### Screening crystals that contain selenium by volume per atom

Among 13 crystals that contain selenium, one with a volume per atom of 26.97 Å³, within 0.40 Å³, was sought. Candidates were calculated one after another with rev-vdW-DF2 in VASP 6.6.1.

For all candidates, the mean atomic mass was known beforehand:

| candidate | structure | mean atomic mass (u) |
|---|---|---|
| HgWSeO6 | P-42_1m | 62.16 |
| TaSe2 | CdI2 type | 112.96 |
| Mo4TeSe5S2 | P3m1 | 80.86 |
| HfTeSe | P-6m2 | 128.35 |
| Hg6SeS5 | P-4m2 | 120.23 |
| PtMo3Te3Se4S | Pm | 101.14 |
| Bi6Te3Se4S2 | Cm | 134.45 |
| Re2Te3Se | Imm2 | 139.03 |
| GeSb2Te3Se | Pm | 111.13 |
| PdSe2 | Pbca | 88.12 |
| TaWTe2Se2 | P-6m2 | 129.66 |
| W2MoSe2S4 | Cm | 83.31 |
| Bi4TeSe3S2 | Cm | 126.46 |

Earlier results for crystals that contain selenium showed that those with a higher mean atomic mass mostly had a larger volume per atom. This trend guided the choice of candidates.

First, PtMo3Te3Se4S was calculated. Its volume per atom came out as 22.54 Å³. The result lay below the target. The next candidate, Hg6SeS5, had a higher mean atomic mass (120.23 u) and gave 27.00 Å³. This was the crystal sought, and the search for 26.97 Å³ ended after two runs.